This search looks among 9 films that contain zinc for one whose electron affinity equals 4.8 eV, within 0.1 eV. Candidates are calculated one after the other with PW91 in VASP. Before these calculations, the structures had been relaxed with a different method, PBEsol. Earlier calculations provide the band gap for every candidate, as shown in the following table.

| candidate | crystal structure | film | band gap (eV) |
|---|---|---|---|
| ZnTe(110) | zinc blende | 15.0 Å | 1.7 |
| TiZnO3(0001) | R-3 | 4.6 Å | 2.7 |
| ZnCdTe2(110) | I-42d | 11.1 Å | 1.5 |
| ZnCdSeS(11-20) | R3m | 8.1 Å | 1.8 |
| Zn2HgTe2Se(11-20) | P3m1 | 8.6 Å | 1.3 |
| ZnCdSe2(11-20) | P3m1 | 4.1 Å | 2.4 |
| HgZnTe2(11-20) | R3m | 8.9 Å | 1.1 |
| ZnO(10-10) | wurtzite | 11.2 Å | 0.9 |
| MgZnTe2(11-20) | R3m | 8.8 Å | 2.1 |

Earlier results for films that contain zinc show that those with a larger band gap mostly have a smaller electron affinity. The next candidate is chosen with this in mind.

1. The search begins with ZnCdSe2(11-20), which gives 3.6 eV.
2. Because the value is too low, the search turns to ZnO(10-10), which has a smaller band gap (0.9 eV). The calculation gives 4.9 eV.

This value matches 4.8 eV within the tolerance, so this crystal is the one that was looked for.